### Matching a set Young's modulus among crystals that contain nitrogen

Which of 15 crystals that contain nitrogen has a Young's modulus of 220.3 GPa, within 10.0 GPa? The Young's modulus is calculated with PET-MAD-S 1.6 in UPET, one candidate at a time.

The volume per atom of each candidate, known from earlier calculations:

```
candidate           volume per atom (Å³)
TaNbN (P31m)                        13.4
Zr4AlSiN2 (P-6m2)                   16.0
TaV2N3 (R32)                         9.4
Ti4VC2N3 (R3m)                       9.6
ZrHf4C4N (Imm2)                     12.5
HfMo2N3 (P-6m2)                     10.6
InB2N3 (Cmc2_1)                      8.2
Al3GaInN5 (R3m)                     11.6
Zr2Ti2NbWN6 (P3m1)                  10.7
ThBrN (P4/nmm)                      21.8
Lu3InN4 (C2/c)                      13.0
NbMo3C2N2 (P3m1)                    10.5
Al2B4P5N (Cm)                       12.8
Ga3AsPN (Cm)                        17.6
Y3Sc2InN6 (P3m1)                    13.2
```

Earlier results for crystals that contain nitrogen show that those with a larger volume per atom mostly have a lower Young's modulus. This guides the choice here.

1. Calculated first, TaV2N3 has a Young's modulus of 575.4 GPa.
2. The result exceeds the target, so the search moves to a larger volume per atom: Ga3AsPN (17.6 Å³) yields 145.8 GPa.
3. A straight line through the last two results puts the target at a volume per atom of about 16.2 Å³. Of those left, Zr4AlSiN2 comes nearest (16.0 Å³) and gives 226.7 GPa.

This crystal is the one looked for, found after three runs.